At which biaxial strain in the (0001) plane does the band gap of Ga3InSe3S (P3m1) come to 0.536 eV, within 0.050 eV? This is determined here with PBE+D3(BJ) calculations carried out in the unnamed plane-wave code. For this question, the available settings are -2.4, -1.2, 0, +1.2 and +2.4 %. Runs at any setting in between cannot be made.

The search begins at -1.2 %, where the result is 1.042 eV.

The value lies above the target. Since one run alone does not indicate the direction to take, a second calculation is done at -2.4 %, which gives 1.295 eV.

The last two runs define a straight line that crosses the target at about +1.2 %. Of the available settings, +1.2 % is closest, and it yields 0.545 eV.

This result lies close enough to the target, so no further runs are needed.